# A crystal with a chosen density of states near the Fermi level among crystals that contain ruthenium

Among 8 crystals that contain ruthenium, one with a density of states near the Fermi level of 0.47 states/eV per atom is sought. The tolerance is 0.02 states/eV per atom. Candidates are calculated one after the other with rVV10 in VASP. Before these calculations, the structures had been relaxed with PBEsol.

Each candidate's mean atomic mass is given in the following table.

```
candidate           mean atomic mass (u)
CoNiRuSi6 (I4mm)                    43.0
Sc3Ir2RuP3 (Amm2)                   79.3
LaRu3Si2 (P6/mmm)                   83.0
Al6Cu2Ru (P-3m1)                    43.3
Ir2RuSi6 (I4/mmm)                   72.7
RuMo (WC type)                      98.5
Al4CoNi2Ru (Pmmm)                   48.2
Sr2FeRuO6 (P4/mmm)                  42.8
```

The candidates are crystals that contain ruthenium. For such crystals that contain ruthenium, earlier results link a higher mean atomic mass with a higher density of states near the Fermi level in most cases. The choice relies on this link.

The opening candidate is CoNiRuSi6, with a result of 0.39 states/eV per atom.

Too low. The next pick is Al4CoNi2Ru, whose mean atomic mass is higher, at 48.2 u. The result is 0.35 states/eV per atom.

The value for Al4CoNi2Ru lies further off than before. Other things besides the mean atomic mass matter. The search proceeds. Since the result falls short of the target, the next choice is Ir2RuSi6, whose mean atomic mass of 72.7 u is higher. It yields 0.47 states/eV per atom.

The match is found. The search ends here, after three runs.